This section describes a search among 12 crystals with the rutile structure for a lattice parameter a of 5.381 Å, within a tolerance of 0.050 Å. Each candidate was calculated in turn with r2SCAN as implemented in the unnamed code. The table below lists the mean atomic mass of each candidate, which is already known.

```json
[
  {"candidate": "GeSe2", "mean atomic mass (u)": 76.9},
  {"candidate": "FeF2", "mean atomic mass (u)": 31.3},
  {"candidate": "VO2", "mean atomic mass (u)": 27.6},
  {"candidate": "IrSe2", "mean atomic mass (u)": 116.7},
  {"candidate": "NbO2", "mean atomic mass (u)": 41.6},
  {"candidate": "ZrO2", "mean atomic mass (u)": 41.1},
  {"candidate": "TaO2", "mean atomic mass (u)": 71.0},
  {"candidate": "RhO2", "mean atomic mass (u)": 45.0},
  {"candidate": "CoGe2", "mean atomic mass (u)": 68.1},
  {"candidate": "Zr2N", "mean atomic mass (u)": 65.5},
  {"candidate": "WO2", "mean atomic mass (u)": 71.9},
  {"candidate": "GeO2", "mean atomic mass (u)": 34.9}
]
```

The choice is guided by earlier results for crystals with the rutile structure: those with a higher mean atomic mass mostly also have a larger lattice parameter a. For the first candidate, VO2, the calculation yields a lattice parameter a of 4.540 Å. This is too low, so the next candidate should have a higher mean atomic mass. We chose Zr2N, with a mean atomic mass of 65.5 u, which gives 5.415 Å. This crystal satisfies the target of 5.381 Å, which ends the search.